### The strain along [100] under uniaxial stress at which Ta2Nb2AsP3 (C2) reaches a target volume per atom

At which strain along [100] under uniaxial stress does the volume per atom of Ta2Nb2AsP3 (C2) reach 16.060 Å³, within 0.020 Å³? r2SCAN calculations in VASP 6.6.1 answer this. The set of possible settings consists of -2, -1, 0, +1 and +2 % and nothing in between.

A first run at 0 % returns 16.237 Å³. The current result is too high. We use the fact that stretching a crystal usually gives it more volume and choose -2 % as the next setting. This run gives 16.067 Å³. With this run the target 16.060 Å³ is met within the tolerance. The search is complete after two runs.